**The pressure at which HgCdSe2 (P-4m2) reaches a given volume per atom**

At what pressure does the volume per atom of HgCdSe2 (P-4m2) come to 28.6 Å³, within 0.1 Å³? This is answered by calculations with PBEsol, carried out in CP2K 2026.2. Calculations exist at 0, 1, 2, 3 and 4 GPa. Settings in between were not run.

At 0 GPa, the first calculation gives 29.1 Å³.

Because pressure lowers the volume per atom, a value that is too high tells us which side to search next. The next setting is 1 GPa, with a result of 28.6 Å³. That lies close enough to the target of 28.6 Å³, so no further runs are needed.